**Finding the biaxial strain in the (001) plane that gives BP (zinc blende) a target strain normal to the plane**

You vary the biaxial strain in the (001) plane for BP (zinc blende) until its strain normal to the plane comes to -0.59 % within 0.10 %. The calculations run in VASP 6.6.1 with PBEsol. For this task, you pick your runs from -2.4, -1.2, +1.2 and +2.4 % and from nothing else.

At -1.2 %, the first calculation yields 0.56 %.

The current value is too high. From physics we know that a crystal that is stretched in a plane usually gets thinner across it, so +2.4 % is the sensible next choice. It yields -1.12 %.

The last two runs, joined by a straight line, suggest about +1.3 %. The closest available choice is +1.2 %, and it yields -0.56 %.

At +1.2 % the result, -0.56 %, lies within the tolerance. This takes three runs in total.

For reference, the table below repeats each run from this section in the order in which it was performed.

```
strain (%)  normal strain (%)
-1.2                     0.56
2.4                     -1.12
1.2                     -0.56
```